**Finding the biaxial strain in the (0001) plane that gives ZnSnS2 (R3m) a set band gap**

Question: at which biaxial strain in the (0001) plane does the band gap of ZnSnS2 (R3m) reach 1.250 eV, within 0.020 eV? Answered with HSE06@PBE calculations in GPAW. Structures were relaxed beforehand with rev-vdW-DF2. The available settings are -2.4, -1.2, 0, +1.2 and +2.4 %, and no runs can be made at other values.

At 0 % the calculation gives 1.565 eV.

Above target. To find the direction, a second run at +1.2 %: 1.430 eV.

Drawing a straight line through the last two results gives about +2.8 %. +2.4 % is the nearest setting and yields 1.258 eV.

That lies close enough to the target of 1.250 eV, and the search stops here after three runs.